Let's search 13 crystals that contain nitrogen for one whose elastic constant C12 comes to 108.9 GPa, within 8.0 GPa, calculating one candidate at a time with SevenNet-0 in SevenNet. Earlier calculations have the volume per atom for all the candidates, listed below.

```
candidate           volume per atom (Å³)
Nb4CN2 (I4/mmm)                     12.5
Zr2Hf3N5 (R-3m)                     11.9
SrCaNF (R3m)                        17.7
ZrInCN (P4/mmm)                     12.9
YScInN3 (P3m1)                      13.0
Hf2NbCN2 (P-3m1)                    11.8
ZrMo3N4 (P-3m1)                     10.6
Hf2CN4 (P-3m1)                      12.3
Sc3GaN4 (P4/mmm)                    11.0
Al2In2Sb2PN (P3m1)                  25.4
HfTi2MoN4 (P4mm)                    10.3
ScAl2InN4 (P-42m)                   12.9
CuSeCN (P6_3mc)                     19.8
```

We can lean on earlier results here. For crystals that contain nitrogen, a larger volume per atom mostly comes with a lower elastic constant C12.

1. The first candidate is HfTi2MoN4, and it gives 296.6 GPa.
2. The value is too high. A crystal with a larger volume per atom is taken next, CuSeCN (19.8 Å³), and gives 21.6 GPa.
3. A linear estimate from the last two results suggests a volume per atom of roughly 16.8 Å³. The nearest remaining candidate is SrCaNF, with 17.7 Å³, and it gives 44.7 GPa.
4. If the change between the last two results were linear, the target would sit at a volume per atom of about 11.9 Å³. Among those left, Zr2Hf3N5 is closest at 11.9 Å³. It gives 200.6 GPa.
5. The result exceeds the target, and the search turns to a larger volume per atom. The choice is YScInN3, at 13.0 Å³, which yields 111.8 GPa.

So this is the crystal we were looking for.